### Density of Zr3Ta5C8 (R-3m) as a function of strain along [0001] under uniaxial stress

At which strain along [0001] under uniaxial stress does the density of Zr3Ta5C8 (R-3m) equal 11.354 g/cm³, within 0.007 g/cm³? PBEsol calculations in VASP are used to answer this. Runs are available at -0.8, 0, +0.8 and +1.6 % and at no intermediate or further settings.

Starting at +0.8 %, the calculated value is 11.401 g/cm³.

So far the result is too high. From physics, stretching a crystal usually lowers its density. Accordingly, +1.6 % was run next, and it gave 11.356 g/cm³.

This meets the target within the tolerance. The search stops here, with two runs made in total.